The aim is to find, among 9 crystals that contain tungsten, a crystal with a c-axis phonon-limited resistivity at 300 K of 15 μΩ cm, to within 2 μΩ cm. Each candidate is calculated in turn with r2SCAN in the unnamed plane-wave code. Earlier calculations give the Drude plasma energy of each candidate:

| candidate | structure | Drude plasma energy (eV) |
|---|---|---|
| WGe2 | I4/mmm | 2.843 |
| NbW2C3 | P-6m2 | 3.990 |
| WMoN | R3m | 4.544 |
| W2Mo3 | I4/mmm | 7.787 |
| NbW2 | I4/mmm | 6.918 |
| WMo2 | P-3m1 | 7.896 |
| Ta2W | P-3m1 | 6.816 |
| TiW2 | I4/mmm | 6.112 |
| VWN2 | P-6m2 | 5.392 |

I rely on a trend from earlier results for crystals that contain tungsten: those whose Drude plasma energy is higher mostly have a c-axis phonon-limited resistivity at 300 K that is lower. I start with WMoN, which gives 46 μΩ cm. The result is above the target. Next is Ta2W, whose Drude plasma energy is higher at 6.816 eV. It gives 14 μΩ cm. It matches the target of 15 μΩ cm, and I stop after two runs.